To find a crystal with a longitudinal speed of sound of 7.618 km/s (tolerance 0.200 km/s) among 11 crystals of space group Cm, we calculated candidates individually with PET-OMat-S in UPET 0.3.1.

Earlier calculations provide the mean nearest-neighbour distance for every candidate, as given below.

| candidate | mean nearest-neighbour distance (Å) |
|---|---|
| Al2InB3Sb3As3 | 2.310 |
| CrPd3Pt | 2.726 |
| AlGa3Au2P6 | 2.371 |
| K4Na2Al2As3P | 2.851 |
| Si8GeSn3 | 2.441 |
| ScAl2GaInN5 | 1.960 |
| Ag2HgSiTeSe3 | 2.490 |
| In4Ni5Sn | 2.580 |
| Hg5SeS4 | 2.607 |
| Ge6SnPbTe8 | 2.867 |
| CrW2MoC4 | 2.149 |

The choice of the next candidate was based on earlier results for crystals of space group Cm, in which a larger mean nearest-neighbour distance mostly accompanies a lower longitudinal speed of sound.

Starting with In4Ni5Sn, we obtain a longitudinal speed of sound of 3.757 km/s. Being too low, the value calls for a smaller mean nearest-neighbour distance. For ScAl2GaInN5, with 1.960 Å, the result is 7.422 km/s. Accordingly, this is the crystal being sought, found after two runs.